Goal: pick, from 10 crystals of two elements, a crystal with a band gap of 4.14 eV within 0.20 eV. The band gap comes from LDA+SOC runs in GPAW, one candidate at a time. These calculations use structures previously relaxed with PBE+D3(BJ).

Below, the table shows the mean atomic mass already available for all candidates.

| candidate | mean atomic mass (u) |
|---|---|
| BaCl2 (fluorite) | 69 |
| BaCl2 (P-62m) | 69 |
| GaSe (P-6m2) | 74 |
| WP2 (I4/mmm) | 82 |
| CaCl2 (R-3m) | 37 |
| HfS2 (CdI2 type) | 81 |
| GaTe (R3m) | 99 |
| In2Se3 (P-3m1) | 93 |
| WGe2 (I4/mmm) | 110 |
| GaSe (R3m) | 74 |

Within crystals of two elements, a higher mean atomic mass mostly means a smaller band gap, as earlier results show. This trend steers the selection. The search begins with WP2. Its band gap comes out at 0.00 eV. The value undershoots, so we select CaCl2, whose mean atomic mass of 37 u is lower. This gives 4.88 eV. Above target. Next comes BaCl2 (P-62m), with a higher mean atomic mass (69 u), and the result is 4.20 eV. This crystal meets the target of 4.14 eV, so the search ends after three runs.